# Selecting from crystals of space group R3m by transverse speed of sound

Goal: among 9 crystals of space group R3m, find one with a transverse speed of sound of 3.541 km/s within 0.060 km/s. Each candidate is calculated in turn with rigid-ion Morse using LAMMPS 22 Jul 2025. The table below lists the mean atomic mass of each candidate, which is already known.

```
candidate    mean atomic mass (u)
Sc2ZnO4                      31.3
MgCoO2                       28.8
Mg2Zn5O7                     34.8
TiZn3NiSiO8                  32.8
MgSc3ZnAlO8                  27.1
Mg2Zn3O5                     32.5
Mg3Zn4O7                     31.9
Mg4Zn3O7                     29.0
CaMgFe4O8                    29.7
```

For crystals of space group R3m, a higher mean atomic mass has mostly gone with a lower transverse speed of sound in earlier results. The choice is guided by that.

The first candidate is Mg4Zn3O7, and its transverse speed of sound comes out as 4.528 km/s. Above target, so the search moves to a higher mean atomic mass: Mg2Zn3O5 at 32.5 u gives 2.753 km/s. From the last two results, a straight line points to a mean atomic mass near 30.9 u. Running Sc2ZnO4, at 31.3 u, gives 3.626 km/s. Linear estimate: a mean atomic mass near 31.4 u. The closest remaining candidate is Mg3Zn4O7 at 31.9 u, which yields 2.769 km/s. No untried candidate has a mean atomic mass between 31.3 u and 31.9 u, which is where the results so far and the search rule place the wanted crystal. The search therefore stops here. Of all results, the one for Sc2ZnO4 came closest, with 3.626 km/s.